For Cd2Bi2S4IBr (Cm), the biaxial strain in the (001) plane that gives a band gap of 1.939 eV, within 0.008 eV, is sought here with r2SCAN in VASP 6.6.1. Calculations can be carried out only at the following settings: 0, +1.2, +2.4 and +3.6 %.

The first run, at 0 %, gives 2.095 eV. With the first run at the end of the available range and its result too high, all remaining candidates lie on one side. +1.2 % is tried next and gives 2.033 eV.

The last step went the right way but not far enough, so the next run is at +2.4 %, further on. It gives 1.981 eV. From a linear estimate through the last two runs, the target lies near +3.4 %. The run at +3.6 %, the closest available, gives 1.940 eV. Here the result falls within the tolerance, which concludes the search.